**Determination of the biaxial strain in the (0001) plane at which ZnSnO3 (R32) attains a specified strain normal to the plane**

The strain normal to the plane of ZnSnO3 (R32) is to be brought to -1.94 %, within 0.20 %, by adjusting the biaxial strain in the (0001) plane. Each run is a PBE calculation in VASP 6.6.1. The available runs are limited to the settings -2.4, -1.2, +1.2 and +2.4 %.

The initial run is made at +1.2 % and gives -0.96 %. The value so far is too high. Since a crystal that is stretched in a plane usually gets thinner across it, the next setting is +2.4 %, which gives -1.88 %. That result lies within the tolerance, and the search is complete.